# Crystals of space group P4mm: screening by density

This entry searches 13 crystals of space group P4mm for a density of 10.25 g/cm³ within 0.30 g/cm³. Each candidate is calculated in turn with r2SCAN in VASP.

The mean atomic mass is already known for each candidate:

```
candidate     mean atomic mass (u)
Ta2CuRu                        132
FeCoNi3Pd3                      76
Ti2SnPb3O9                      65
Ca2LaPC                         52
NaSr2SiCl                       52
CuRuMo2                         89
ScAl2InN4                       34
FeNi4Pd2Pt                      87
CaHfSb2S2                       88
Sr2Pd4BiAs2P                    99
CoNiSiSn                        66
HfTaNb2N4                       75
Al6Ni2PtRh3                     65
```

Within crystals of space group P4mm, earlier data link a higher mean atomic mass with a higher density in most cases. This guides the choice, and the rule is not applied beyond crystals of space group P4mm.

Starting with Ti2SnPb3O9, the calculated density is 8.34 g/cm³.

The next candidate, FeCoNi3Pd3, has a higher mean atomic mass of 76 u and gives 10.08 g/cm³.

The search stops here, since this crystal meets the target. Total: two runs.